We want to find, among 10 crystals that contain phosphorus, one with a band gap of 0.24 eV (within 0.06 eV). Each candidate is calculated in turn using r2SCAN+rVV10 in VASP 6.6.1. The atomic positions and cell shapes were taken from a prior PBE relaxation.

The table below lists the mean atomic mass of each candidate, which is known in advance.

| candidate | structure | mean atomic mass (u) |
|---|---|---|
| Ti2PN | R-3m | 35.18 |
| TaNb2MoP4 | P-6m2 | 73.33 |
| Ga3Sb2P | I-4m2 | 80.61 |
| Ba3Hf3Al2P2 | P-4m2 | 106.34 |
| TaW2MoP4 | P-6m2 | 96.06 |
| AlIn3P4 | P-43m | 61.92 |
| Ga3Sb2P | C222_1 | 80.61 |
| TaNbP2O10 | P4mm | 35.41 |
| Ga3B2P5 | R3m | 38.57 |
| Ta2AsP | Imm2 | 116.95 |

Earlier results show that, for crystals that contain phosphorus, those with a higher mean atomic mass mostly have a smaller band gap. The choice of candidates follows this.

First up is Ga3B2P5, and its band gap is 0.92 eV. That is too high, so the next candidate should have a higher mean atomic mass: AlIn3P4, with 61.92 u. It gives 1.54 eV. For AlIn3P4 the result moved away from the target, which shows that the mean atomic mass alone is not a reliable guide. Since the result is too high, I moved to a crystal with a higher mean atomic mass, namely Ba3Hf3Al2P2 (106.34 u), which gives 0.00 eV. Drawing a straight line through the last two points, the target corresponds to a mean atomic mass near 99.42 u. The nearest remaining crystal is TaW2MoP4 (96.06 u), which gives 0.00 eV. This is too low. Going to a lower mean atomic mass leads to Ga3Sb2P (I-4m2), at 80.61 u, which gives 0.22 eV. So this is the one, and the search ends after five runs.